At which strain along [001] under uniaxial stress does the density of MgCu2 (cubic Laves) come to 5.97 g/cm³, within 0.01 g/cm³? Calculations with PET-OMAD-S in UPET answer this. Calculations can be carried out for 0, +1.5, +3 and +4.5 % only, and at no other setting.

A first calculation at 0 % returns 6.03 g/cm³. Value so far: too high. Known behaviour: stretching a crystal usually lowers its density. Next setting: +1.5 %, result 6.00 g/cm³. From a straight line through the two latest results, the target falls at roughly +3.0 %. The closest available setting is +3 %. It yields 5.97 g/cm³. This is within tolerance of the target, and the search ends.